Finding a specified elastic constant C11 among crystals that contain gallium

The question is which of 15 crystals that contain gallium has an elastic constant C11 of 287.1 GPa, within 10.0 GPa. We calculate the elastic constant C11 for one candidate at a time, with PBEsol in the unnamed plane-wave code. We begin from values obtained in earlier calculations. The formation energy of each candidate is shown below.

```
candidate      structure  formation energy (eV/atom)
AlGa3Cd4As4S4        R3m                      -0.500
AlGaInN3            P3m1                      -0.589
NaGaTe2           I4/mcm                      -0.568
Ga2Au          CdI2 type                      -0.132
Al4GaB7N12          P3m1                      -0.963
GaInSb2             P3m1                      -0.064
Ga3In2Sb5            R3m                      -0.082
Ga2InAsN2           P3m1                      -0.064
AlGaO3                R3                      -2.439
GaIn5P6             P31m                      -0.231
Al4GaIr5          P4/mmm                      -0.817
Lu3GaO6              R-3                      -3.185
AlGa4Sb5             R3m                      -0.119
Ga2CuAgSe4           I-4                      -0.426
Y2GaInO6           P-6m2                      -2.703
```

The choice is guided by earlier results for crystals that contain gallium. In those, crystals with a higher formation energy mostly show a lower elastic constant C11.

1. The first calculation, for NaGaTe2, gives 32.0 GPa.
2. The result is below the target. We therefore choose a candidate with a lower formation energy, namely AlGaO3 (-2.439 eV/atom), and obtain 411.3 GPa.
3. The result is above the target. We therefore choose a candidate with a higher formation energy, namely Al4GaB7N12 (-0.963 eV/atom), and obtain 496.5 GPa.
4. Contrary to the rule of thumb, Al4GaB7N12 took us further from the target. The formation energy evidently does not decide everything, and the search goes on. Since we are above the target, we move to a higher formation energy. AlGaInN3, at -0.589 eV/atom, gives 295.9 GPa.

That meets the target of 287.1 GPa, so the search stops with this crystal.